Which biaxial strain in the (001) plane gives Cd4Se3S (Pm-3m) a density of 7.09 g/cm³? We accept results within 0.01 g/cm³. The calculations use CP2K with LDA. We can only run the calculation at -1, 0, +1 and +2 %. No other settings are available.

We begin with 0 % and obtain 7.00 g/cm³.

With the value too low, and knowing that stretching a crystal usually lowers its density, we choose -1 %. This run gives 7.09 g/cm³.

The result lies within the tolerance of the target value. We stop.